### Finding the share of Ga replaced by Al that gives Ga2PN (Cm) a chosen lattice parameter a

The goal is to find the share of Ga replaced by Al that gives Ga2PN (Cm) a lattice parameter a of 3.51 Å, within 0.01 Å. Calculations with PET-MAD-S 1.6 in UPET are used for this. The calculations can only be done at 0, 37.5, 62.5, 87.5 and 100 %.

The first run, at 100 %, gives 3.44 Å. The first result, taken at the outermost setting, was under the target. The search can only move one way from there, so 87.5 % followed, giving 3.45 Å. The last two runs define a straight line. This line reaches the target at roughly 13 %. The run at the nearest setting, 0 %, gives 3.51 Å. This result is within the tolerance of the target. The search ends here.